At what biaxial strain in the (001) plane does the minimum direct gap of WO3 (ReO3 type) come to 1.49 eV, within 0.01 eV? The runs below, done with PBE in GPAW, answer this. I should say that runs are possible at 0, +1, +2 and +3 % and at nothing in between.

The first run, at 0 %, gave 1.62 eV.

Next comes +2 %, with a result of 1.50 eV. The reason for this choice is that the first run, at an end of the available settings, gave a value that was too high, which leaves only one side open.

This result is close enough to 1.49 eV, so no further runs are needed. The search took two runs in total.